**Volume per atom of BaZrO3 (cubic perovskite) as a function of uniaxial strain along z**

The question is: what uniaxial strain along z brings the volume per atom of BaZrO3 (cubic perovskite) to 14.17 Å³, to within 0.02 Å³? The calculations use PBEsol in the unnamed code. Only the following settings can be used in a run: -3, -2.4, -1.8, -1.2, -0.6 and 0 %.

Run 1 is at −1.8 % and gives 14.35 Å³.

The next run uses −3 % and gives 14.18 Å³. This choice follows from two facts: the value so far is too high, and stretching a crystal usually gives it more volume.

No further runs are needed, because this value is within the tolerance. In total, the search took two runs.